## A crystal of required minimum direct gap, sought among crystals that contain zirconium

Candidates are drawn from 16 crystals that contain zirconium, and for each in turn the minimum direct gap is calculated with LDA in VASP 6.6.1. The aim is a value of 2.104 eV, within 0.090 eV. The following table gives, for each candidate, the formation energy as found in earlier calculations.

| candidate | formation energy (eV/atom) |
|---|---|
| ZrTi3O8 (Cmmm) | -3.5167 |
| KSrZrNbO6 (F-43m) | -3.2591 |
| ZrHfO4 (Pmmn) | -3.9291 |
| ZrHfO4 (P2_1/c) | -3.8690 |
| ZrHfO4 (I-4m2) | -3.8788 |
| ZrHf2Ge3O9 (P4/mmm) | -2.4536 |
| ZrTiO4 (Pc) | -3.6646 |
| ZrHfO4 (P-4m2) | -3.9290 |
| ZrTi2Pb3O9 (Pmm2) | -2.7211 |
| ZrO2 (I4_1/amd) | -3.8110 |
| SrZrHfPbO6 (F-43m) | -3.2771 |
| Ba4ZrSnO8 (C2/m) | -3.1025 |
| ZrGeO4 (I-4m2) | -2.8353 |
| BaCaZr2O6 (Amm2) | -3.6285 |
| Ba4Zr3PbO12 (Im-3m) | -3.2947 |
| NaLaZr2O6 (Cm) | -3.5349 |

The choice is guided by earlier results for crystals that contain zirconium, in which a higher formation energy is mostly accompanied by a smaller minimum direct gap. The first calculation, for ZrHfO4 (Pmmn), yields 4.164 eV. The value lies above the target, so ZrGeO4, whose formation energy of -2.8353 eV/atom is higher, is calculated next, giving 3.544 eV. The result exceeds the target. The next candidate is therefore ZrHf2Ge3O9, whose formation energy is higher at -2.4536 eV/atom, and it yields 1.684 eV. With the result below the target, ZrTi2Pb3O9 follows, having a formation energy of -2.7211 eV/atom, which is lower. Its result is 2.167 eV. The result falls within the tolerance of the target, so this is the crystal being sought.